# Screening of crystals that contain lutetium for a target band gap

To identify which of 10 crystals that contain lutetium reaches a band gap of 3.130 eV within 0.200 eV, the band gap is calculated candidate by candidate with HSE06@PBE as implemented in GPAW 26.7.0. Prior to these calculations, the structures were relaxed with PBEsol.

The mean atomic mass is already known for each candidate and is listed in the following table.

```
candidate,mean atomic mass (u)
LaLuMgO4 (I4mm),57
LuNbSi2O8 (I-4m2),38
LuYSi2O7 (C2),39
BaNa3LuSe4 (P-43m),77
LuBSe3 (R-3c),85
LuBO3 (R-3c),47
Na3LuY2S6 (C2/m),51
LuBi2IO4 (P4/mmm),98
Ba2LuSbO6 (Fm-3m),67
RbLuTe2 (I4/mcm),129
```

Earlier results indicate that, within crystals that contain lutetium, the band gap mostly falls as the mean atomic mass rises: those with a higher mean atomic mass have a smaller band gap. The search was directed on this basis.

A value of 2.567 eV is found for the first candidate, RbLuTe2. The value is too low, and LuBi2IO4, having a lower mean atomic mass of 98 u, is therefore examined. It gives 2.377 eV. For LuBi2IO4, the result departs from the target rather than approaching it, which shows that the mean atomic mass does not fully determine the outcome. The search proceeds. To raise the result, a crystal with a lower mean atomic mass is selected: BaNa3LuSe4 (77 u). Its calculation yields 3.251 eV. The target of 3.130 eV is reached within the tolerance, and the search was completed after three runs with this crystal.